Out of 14 crystals that contain hafnium, which one has a band gap of 5.73 eV, to within 0.20 eV? I calculated the candidates one by one with HSE06@PBE in GPAW 26.7.0. All structures used here come from an earlier relaxation with r2SCAN. The table below lists the mean atomic mass of each candidate, which is known in advance.

```json
[
  {"candidate": "SrHf2Si6PbO18", "structure": "P312", "mean atomic mass (u)": 40},
  {"candidate": "HfSe2", "structure": "P2_1/c", "mean atomic mass (u)": 112},
  {"candidate": "LaHf2TaO8", "structure": "I-4", "mean atomic mass (u)": 67},
  {"candidate": "HfSnS4", "structure": "Cm", "mean atomic mass (u)": 71},
  {"candidate": "NaLaHf2O6", "structure": "I-42m", "mean atomic mass (u)": 61},
  {"candidate": "HfGeO3", "structure": "cubic perovskite", "mean atomic mass (u)": 60},
  {"candidate": "Zr3HfO8", "structure": "P-42m", "mean atomic mass (u)": 48},
  {"candidate": "HfSi3O8", "structure": "P3m1", "mean atomic mass (u)": 33},
  {"candidate": "Hf2GeSnO8", "structure": "P2", "mean atomic mass (u)": 56},
  {"candidate": "BaCaHf2O6", "structure": "P4/mmm", "mean atomic mass (u)": 63},
  {"candidate": "BaHfSnPbO6", "structure": "P4mm", "mean atomic mass (u)": 74},
  {"candidate": "HfSnO4", "structure": "R-3m", "mean atomic mass (u)": 60},
  {"candidate": "MgHf2O5", "structure": "Cmcm", "mean atomic mass (u)": 58},
  {"candidate": "HfZnO3", "structure": "R3c", "mean atomic mass (u)": 58}
]
```

Earlier results show that, for crystals that contain hafnium, those with a higher mean atomic mass mostly have a smaller band gap. The choice of candidates follows this.

I started with HfSi3O8, whose band gap comes out as 6.17 eV. The value is above the target. A crystal with a higher mean atomic mass is needed, so I took SrHf2Si6PbO18 (mean atomic mass of 40 u), and it gives 5.60 eV. That is within tolerance, so this crystal is the answer to the search.